Which biaxial strain in its plane gives LaYTe6 (single layer) the right film height

So, for LaYTe6 (single layer): which biaxial strain in its plane brings its film height to 9.13 Å, to within 0.01 Å? We'll work it out with PBEsol, using GPAW. The runs are limited to 0, +0.75, +1.5 and +3 %, with nothing in between.

We start at +3 % and get 9.03 Å. Too low on the first try, and that was at the end of the range, so there is nothing further in that direction. We go to +0.75 %, which comes out at 9.18 Å. The linear estimate from the last two runs puts the target at about +1.50 %. At +1.5 %, the nearest option, we get 9.13 Å. That lands inside the tolerance around the target of 9.13 Å, so we stop.